**Finding the share of Se replaced by S that gives ZnIn2Se4 (P-42m) a set lattice parameter c**

The task: find the share of Se replaced by S that gives ZnIn2Se4 (P-42m) a lattice parameter c of 5.57 Å, within 0.01 Å. We calculate with PBEsol in VASP. Our data set gives results at 0, 25, 50, 75 and 100 % only.

We begin with 100 %. This gives 5.36 Å. With the first run placed at the extreme end of the range and its result too low, the search could only move in one direction. 50 % was therefore tried next, giving 5.47 Å. Fit a straight line to the last two points. It predicts the target at about 5 %. At 0 %, the nearest setting, we obtain 5.63 Å. We draw a straight line through the last two results. It hits the target near 19 %. We run at 25 %, the closest setting, and get 5.57 Å. This lies within the tolerance of the target, so the search ends.

The table lists every run above in the order it was made.

| share replaced (%) | c (Å) |
|---|---|
| 100 | 5.36 |
| 50 | 5.47 |
| 0 | 5.63 |
| 25 | 5.57 |